Target mean nearest-neighbour distance in crystals that contain lithium: a candidate search

The question is which of 11 crystals that contain lithium has a mean nearest-neighbour distance of 2.479 Å, within 0.030 Å. The mean nearest-neighbour distance is calculated for one candidate at a time with PET-OMat-S+D3(BJ) in UPET.

For each candidate, the mean atomic mass is already available:

\begin{tabular}{lrr}
\hline
candidate & structure & mean atomic mass (u) \\
\hline
Na3LiF4 & Pm-3m & 19.0 \\
LiAlI4 & P2\_1/m & 90.3 \\
LiGaS2 & Pmn2\_1 & 35.2 \\
LiScTeSe & R3m & 64.6 \\
LiGaC & half-Heusler & 29.6 \\
LiAlBr4 & P-4m2 & 58.9 \\
LiInTe2 & I-42d & 94.2 \\
LiIO3 & P6\_3 & 36.4 \\
Li2O & antifluorite & 10.0 \\
LiSbSe2 & I4\_1/amd & 71.7 \\
LiNbO2 & P6\_3/mmc & 33.0 \\
\hline
\end{tabular}

Previous results on crystals that contain lithium were used as a guide. For these, a higher mean atomic mass has mostly been accompanied by a larger mean nearest-neighbour distance.

1. LiIO3 was calculated first and gives 1.885 Å.
2. As the result is below the target, LiAlI4 was chosen next for its higher mean atomic mass (90.3 u). This gives 2.567 Å.
3. To bring the result down, LiSbSe2 was tried, having a lower mean atomic mass of 71.7 u. It gives 2.772 Å.
4. The rule of thumb fails for LiSbSe2, whose result is further from the target. This shows that mean atomic mass is not the whole story, and the search continues. As the result is above the target, LiAlBr4 was chosen next for its lower mean atomic mass (58.9 u). This gives 2.483 Å.

This crystal meets the tolerance and is the one that was looked for.